Among 12 films that contain aluminium, a crystal is sought whose electron affinity is 3.866 eV, within 0.090 eV. Each candidate is calculated in turn with revPBE, using SIESTA. Before these calculations, the structures were relaxed with PBEsol, which is not the method used here. For each candidate, previous calculations provide the band gap, as shown below.

| candidate | crystal structure | film | band gap (eV) |
|---|---|---|---|
| GaAl3N4(11-20) | P3m1 | 7.8 Å | 2.56 |
| YSc2AlN4(010) | Cm | 7.9 Å | 0.47 |
| Y3AlO6(010) | Cm | 3.5 Å | 3.26 |
| AlAs(10-10) | wurtzite | 17.4 Å | 1.62 |
| Al3Ga10C2(0001) | – | 12 Å, Al at the surface | 0.15 |
| Al2GaIn3As3P3(010) | Cm | 18.4 Å | 1.15 |
| ScAlInN3(11-20) | P3m1 | 9.4 Å | 0.45 |
| AlGaInAs3(010) | Cm | 6.2 Å | 0.39 |
| ScAlN2(11-20) | P3m1 | 6.7 Å | 2.45 |
| ScZnAlO4(11-20) | R3m | 8.0 Å | 3.37 |
| GaAlN2(11-20) | P3m1 | 6.3 Å | 2.41 |
| Sc3AlIn2N6(100) | C2/m | 14.3 Å | 0.45 |

Earlier results for films that contain aluminium show that those with a larger band gap mostly have a smaller electron affinity. This guides the choice of candidates.

1. First, ScZnAlO4(11-20) is calculated, giving 2.243 eV.
2. This is too low, so a crystal with a smaller band gap is taken next: Al2GaIn3As3P3(010), whose band gap is 1.15 eV. It gives 3.879 eV.

This matches the target of 3.866 eV within the tolerance, so the search is complete.